We want to find the number of layers at which BAs (P3m1) has a band gap of 0.772 eV, give or take 0.010 eV. To get there we run rev-vdW-DF2 calculations in VASP. The settings we can run are 1, 2, 3 and 4 layers, and those are the only ones available to us.

At 2 layers, our first calculation comes out at 0.643 eV. Too low so far, and one run doesn't tell us the direction. We try 4 layers next and get 0.546 eV. Since the last step went the wrong way, we try 1 layer on the opposite side and get 0.778 eV. This result is close enough to the target of 0.772 eV, which ends the search.

Laid out in order, the runs look like this.

| layers | band gap (eV) |
|---|---|
| 2 | 0.643 |
| 4 | 0.546 |
| 1 | 0.778 |